# Searching crystals of space group P-43m for a target longitudinal speed of sound

Among 13 crystals of space group P-43m, I looked for one with a longitudinal speed of sound of 8.29 km/s, within 0.10 km/s. I calculated the longitudinal speed of sound with MACE-MPA-0 in MACE, one candidate at a time. For all candidates the mean atomic mass was known beforehand, as listed here.

| candidate | mean atomic mass (u) |
|---|---|
| GeSn4C3 | 72.94 |
| NaSrIn3P4 | 64.33 |
| Ge5Sn3 | 89.91 |
| Ga4Sb3P | 84.39 |
| TaSi3C4 | 39.16 |
| In4Sb3P | 106.94 |
| InB3N4 | 25.41 |
| Li4Mg4As3P | 31.73 |
| Al4Sb3P | 63.02 |
| Mg3Ni3P4 | 37.29 |
| GePb4C3 | 117.18 |
| NaHfCu3Se4 | 78.67 |
| V4GaNi4Si3 | 49.38 |

The choice of candidates follows earlier results for crystals of space group P-43m: there, those whose mean atomic mass is higher mostly have a longitudinal speed of sound that is lower.

1. For the first candidate, TaSi3C4, I obtained 6.76 km/s.
2. Since the result was too low, the next candidate needed a lower mean atomic mass. I chose InB3N4, with 25.41 u, and got 8.35 km/s.

This crystal is the one I was looking for, so the search ends here.